Finding the biaxial strain in the (100) plane at which Ba3Cd2As4 (C2/m) reaches a target mean nearest-neighbour distance

We sought the biaxial strain in the (100) plane at which the mean nearest-neighbour distance of Ba3Cd2As4 (C2/m) reaches 2.905 Å, within 0.001 Å, using PBE calculations in GPAW. Within this study, runs can be made at -1, -0.5, 0, +0.5 and +1 % and at no other setting.

At 0 %, the initial calculation yields 2.921 Å. At this stage the result was too high. It is known that stretching a crystal usually moves its atoms apart, so -1 % was chosen next, giving 2.905 Å. The result agrees with the target of 2.905 Å within the tolerance, so the search stopped here.